Selecting from crystals that contain magnesium by electronic permittivity

Which of 12 crystals that contain magnesium has an electronic permittivity of 4.87, within 0.10? We calculated the electronic permittivity with PBEsol in VASP, one candidate at a time. The candidates and their minimum direct gap, taken from earlier calculations, are given below.

| candidate | minimum direct gap (eV) |
|---|---|
| Mg3ZnO4 (P-6m2) | 2.7 |
| Mg3CdSe2S2 (Cmm2) | 2.1 |
| MgZnO2 (P4/mmm) | 2.8 |
| Y2MgS4 (spinel) | 1.7 |
| MgCl2 (rutile) | 4.6 |
| Mg2HfTiO6 (I4mm) | 2.8 |
| CaMg2Sb2 (P-3m1) | 1.4 |
| MgZnW2O8 (P2) | 3.1 |
| MgZn3Se4 (P3m1) | 1.4 |
| Mg2AlCuSe4 (I-42m) | 1.4 |
| Mg4TeSe3 (P3m1) | 1.6 |
| MgZn2S3 (I-4m2) | 2.4 |

The choice of candidates followed a trend from earlier results for crystals that contain magnesium. In these, the electronic permittivity mostly falls as the minimum direct gap rises. Mg2AlCuSe4 was calculated first. It gives 6.27. The value is too high. The next candidate, Mg3CdSe2S2, has a larger minimum direct gap of 2.1 eV and gives 4.94. The result lies within the tolerance. This crystal is the one sought for a target of 4.87, found after two runs.